Effect of pressure on the band gap of ZnAg2SnS4 (I-4)

Target: a band gap of 0.45 eV for ZnAg2SnS4 (I-4), within 0.01 eV. Setting varied: pressure. Method: PBEsol in the unnamed plane-wave code. Keep in mind that the calculations are available at 0, 2, 4 and 8 GPa and at no other settings.

At 8 GPa, the result is 0.52 eV.

Starting from an extreme setting, the first result was too high. Settings on that side are exhausted by definition, so we move inward to 4 GPa. The result there is 0.45 eV. That meets the target within the tolerance, which ends the search after two runs.